Selection from crystals that contain strontium on the basis of elastic constant C44

The task is to find which of 12 crystals that contain strontium has an elastic constant C44 of 39.2 GPa, to within 3.0 GPa. The elastic constant C44 is calculated for one candidate at a time with PBEsol in VASP 6.6.1.

The formation energy of each candidate is known from earlier calculations and is listed below.

| candidate | structure | formation energy (eV/atom) |
|---|---|---|
| SrAl2Bi2 | P6_3/mmc | −0.255 |
| Cs5Sr2Sb3 | I4/mmm | −0.604 |
| Sr2TiGeO6 | Fm-3m | −2.853 |
| SrPd2 | cubic Laves | −0.616 |
| Sr2FeH6 | Fm-3m | −0.579 |
| SrSnO3 | cubic perovskite | −2.306 |
| Sr2AuP | Heusler | −0.887 |
| Sr2CaSe3 | P-3m1 | −2.054 |
| SrLi4Se2I2 | P4/mmm | −1.373 |
| SrAsH | R3m | −0.732 |
| KSr2AsBr2 | P-6m2 | −1.617 |
| Sr2Cu2SeSF2 | P4mm | −2.094 |

Earlier results for crystals that contain strontium show that those with a higher formation energy mostly have a lower elastic constant C44. This guides the choice of candidates.

1. The first calculation, for SrAsH, yields 30.0 GPa.
2. Next comes Sr2AuP, chosen for its lower formation energy of −0.887 eV/atom because the last result was too low, and it yields 24.1 GPa.
3. The result for Sr2AuP moved away from the target, contrary to the rule of thumb, so the formation energy is not the only factor at work. Next comes SrLi4Se2I2, chosen for its lower formation energy of −1.373 eV/atom because the last result was too low, and it yields 7.4 GPa.
4. Contrary to the rule of thumb, SrLi4Se2I2 took the value further from the target, which shows that more than the formation energy is involved. Next comes Sr2Cu2SeSF2, chosen for its lower formation energy of −2.094 eV/atom because the last result was too low, and it yields 39.7 GPa.

This is the crystal sought, and the search ends after four runs.